Finding a crystal with a chosen formation energy among crystals of four elements

Which of 12 crystals of four elements has a formation energy of -0.4304 eV/atom, to within 0.1000 eV/atom? We calculate the formation energy for one candidate at a time, using LDA in GPAW. We start from what earlier calculations have already established, namely the volume per atom of each candidate, given in the table that follows.

```
candidate          volume per atom (Å³)
Na2Bi2Se3S (Imm2)                 24.24
Si2Ge2SnC (P3m1)                  17.48
BaCaHf2O6 (Amm2)                  13.70
YScGa10Pt2 (Pmmm)                 17.08
Al2InAs2P (I-4m2)                 23.03
CoIrSiGe (Pmn2_1)                 13.27
AlGaIn2Sb4 (Pmm2)                 30.44
Ba2ScTaO6 (Fm-3m)                 13.40
Ti4ZnSnN2 (P-6m2)                 13.04
Ba4HfSnO8 (C2/m)                  15.89
Mg3BeGe4P8 (C2)                   20.36
Ga3InSeS3 (P3m1)                  22.52
```

Among crystals of four elements, earlier results show that a larger volume per atom mostly goes with a higher formation energy. This trend helps us decide which candidate to try next. The search opens with AlGaIn2Sb4, whose formation energy is -0.1084 eV/atom. The value lies above the target, so the next candidate should have a smaller volume per atom. We take Al2InAs2P, with 23.03 Å³, and obtain -0.4064 eV/atom. We have therefore found the crystal we were looking for, after two runs in total.